**Finding the biaxial strain in the (0001) plane at which Sc3Ga2InN6 (P3m1) reaches a target band gap**

The question addressed is which biaxial strain in the (0001) plane gives Sc3Ga2InN6 (P3m1) a band gap of 0.754 eV to within 0.020 eV. The answer comes from a series of LDA calculations in VASP 6.6.1. The structures used here were relaxed beforehand with r2SCAN, a separate method from the one used for the properties. Runs are possible only at the following settings: -3.6, -2.4, -1.2 and 0 %.

The search begins at 0 %, where the calculation gives 0.957 eV. With the starting setting at the edge of what is available and its result above the target, the search can only proceed in one direction. It moves to -1.2 %, where the calculation returns 0.899 eV. From the last two points, a linear estimate places the target at roughly -4.2 %. The run at -3.6 %, the closest setting on offer, returns 0.608 eV. Following a straight line through the previous two runs, the target should lie near -2.4 %. The nearest setting that can be used is -2.4 %, and it yields 0.761 eV. This result lies within the tolerance around the target of 0.754 eV, so the search stops here after four runs.